**Screening crystals that contain magnesium for a given band gap**

A band gap of 2.4 eV, within 0.1 eV, is sought among 15 crystals that contain magnesium. Candidates are calculated one after another with WC in Quantum ESPRESSO. The crystal structures had been relaxed with r2SCAN before these calculations.

Each candidate's mean atomic mass is known beforehand, as listed below.

| candidate | structure | mean atomic mass (u) |
|---|---|---|
| Y3Mg3Ag2Hg | Amm2 | 84.0 |
| MgZnCd2O4 | P1 | 47.3 |
| SrMgS2 | P4/mmm | 44.0 |
| MgSnO3 | Cmcm | 38.2 |
| MgZnTe2 | P-31m | 86.2 |
| MgVO3 | Cmcm | 24.6 |
| Mg5ZnTe6 | P-31m | 79.4 |
| Mg2ZrHfTi2O10 | Cm | 35.9 |
| Mg4ZrSnO8 | P2/m | 31.1 |
| MgZnFe2F10 | C2 | 28.0 |
| Mg2Cd2HgTe5 | C2 | 111.2 |
| Mg2GeSnO6 | C2/m | 33.6 |
| MgCdSi2P4 | I-4 | 39.6 |
| MgZn5O6 | C222 | 37.3 |
| Mg2Cd2HgSe5 | C2 | 86.9 |

Earlier results for crystals that contain magnesium show that those with a higher mean atomic mass mostly have a smaller band gap. This trend guided the choice of candidates.

The first candidate is Mg4ZrSnO8. Its band gap is 3.5 eV. This exceeds the target. SrMgS2 is chosen next, since its mean atomic mass of 44.0 u is higher. The result is 1.5 eV. A straight line through the two latest results points to a mean atomic mass near 38.2 u. MgSnO3 has a mean atomic mass of 38.2 u, the closest among those left. The result is 2.0 eV. By a linear estimate, the target lies at a mean atomic mass of about 33.6 u. The nearest candidate left is Mg2GeSnO6 (33.6 u). It gives 2.4 eV. This is the crystal that was looked for. No further crystals were checked.